One at a time, 14 crystals of four elements are calculated with PW91 in SIESTA until one reaches a minimum optical phonon frequency of 78 cm⁻¹, within 4 cm⁻¹. Earlier calculations give the bulk modulus of each candidate:

| candidate | bulk modulus (GPa) |
|---|---|
| MgCdAsCl (P-6m2) | 44.01 |
| Ba2SnPbO6 (P4/mmm) | 112.41 |
| ScV2BrN2 (P-6m2) | 147.08 |
| Cd2Hg2Te3S (Pm) | 39.88 |
| Li2TiWO6 (R3) | 87.05 |
| AlIn2SbAs2 (I-4m2) | 49.39 |
| LuZnAlPd (F-43m) | 107.74 |
| CdHgTeS (P3m1) | 45.36 |
| Ti2Pt2SiGe (P-4m2) | 168.33 |
| Mg2ZnCdO4 (P4mm) | 136.97 |
| Li4H3IO3 (P2_1/m) | 19.75 |
| Y4AlPd4Bi (P4/m) | 84.61 |
| BaCaTi2O6 (P4mm) | 99.20 |
| MgZnIn4O8 (F-43m) | 135.09 |

In earlier results for crystals of four elements, those with a higher bulk modulus mostly have a higher minimum optical phonon frequency. The choice of candidate follows this trend.

Candidate one is Ba2SnPbO6, at 59 cm⁻¹. The value falls short of the target, which points to a higher bulk modulus. MgZnIn4O8, with 135.09 GPa, gives 80 cm⁻¹. That matches the target of 78 cm⁻¹, so this is the crystal sought. The search ends after two runs.